# Finding the strain along [010] under uniaxial stress at which TaNb2VO10 (Pm) reaches a chosen minimum direct gap

The aim here is to find the strain along [010] under uniaxial stress at which the minimum direct gap of TaNb2VO10 (Pm) reaches 1.610 eV, within 0.010 eV. This is done with calculations using RPBE in GPAW. For the relaxation of the crystal structures, PBE was used, a different method from the one behind these values. Calculations can only be carried out at the following settings: -2.4, -1.2, 0, +1.2 and +2.4 %.

A first run is made at 0 %, and it gives 1.710 eV. Because the result is too high and the direction is not yet known, a second run is made at -1.2 %. This gives 1.771 eV. A straight line through the last two runs reaches the target at about +2.0 %. The nearest setting available is +2.4 %, which gives 1.587 eV. With the target between the results for 0 % and +2.4 %, the setting +1.2 % is tried next. It gives 1.648 eV. In the end, no setting meets the tolerance. The target of 1.610 eV is bracketed by the neighbouring settings +1.2 % and +2.4 %, of which +2.4 % is closer, giving 1.587 eV. If the result changes linearly between them, the target would be reached at about +1.9 %.